**Tuning the lattice parameter a of Ta6CN5 (P2/m) by pressure**

The aim here is to find the pressure at which the lattice parameter a of Ta6CN5 (P2/m) reaches 5.431 Å, within 0.002 Å. The calculations use PBE in SIESTA. The settings available for the runs were 0, 1.5, 3 and 6 GPa, and no others.

We start at 0 GPa, which gives 5.437 Å. The value so far is too high. Since pressure usually shortens the lattice parameters, the next setting should lie on the side that corrects this, so we try 3 GPa, which gives 5.421 Å.

Drawing a straight line through the last two results, we expect the target at about 1.1 GPa. The nearest setting we can use is 1.5 GPa. It gives 5.428 Å. The results for 0 GPa and 1.5 GPa, two neighbouring settings, bracket the target of 5.431 Å, but each lies outside the tolerance. The nearest is the one for 1.5 GPa, which gives 5.428 Å. A straight line between the two results crosses the target at about 1.0 GPa.

The runs discussed so far are summarised below in the order in which they were performed.

```
pressure (GPa)  a (Å)
0               5.437
3               5.421
1.5             5.428
```